**Setting the minimum direct gap of SrCaTi2O6 (P4/mmm) by varying the pressure**

Which pressure gives SrCaTi2O6 (P4/mmm) a minimum direct gap of 2.16 eV, allowing 0.01 eV? The answer comes from calculations with PBE, run in VASP. Runs can only be done at 0, 2.5, 5 and 7.5 GPa. Nothing in between is available.

We start at 0 GPa and obtain 2.10 eV. Run 1 was at an end of the available range. The value was too low. The search continues on the one remaining side. Setting 5 GPa gives 2.16 eV. This lies within the tolerance, and the search ends.